For Sc2Ge2Te5 (P-3m1), we search for the pressure that gives a density of 6.160 g/cm³, within 0.040 g/cm³. Each run uses rev-vdW-DF2 in Quantum ESPRESSO. We can run the calculations only at 0, 2, 4, 6 and 8 GPa.

Our first run uses 0 GPa and returns 5.647 g/cm³. The current value is too low. Physics tells us that pressure raises the density. On that basis we pick 4 GPa next and get 6.142 g/cm³. With this result inside the tolerance, the search is complete.